### Setting the volume per atom of SiGe (wurtzite) by variation of biaxial strain in the (0001) plane

Target: volume per atom of SiGe (wurtzite) equal to 20.9 Å³, within 0.1 Å³. The biaxial strain in the (0001) plane needed is found from PBEsol calculations in Quantum ESPRESSO. Calculations can be carried out at -2.4, -1.6, -0.8 and 0 % and at no other settings.

The search begins at 0 %, which gives 21.2 Å³. Because stretching a crystal usually gives it more volume, and the value obtained so far is too high, the search was moved to −0.8 %. This run gave 20.9 Å³. This meets the target of 20.9 Å³ within the tolerance. No further runs were made.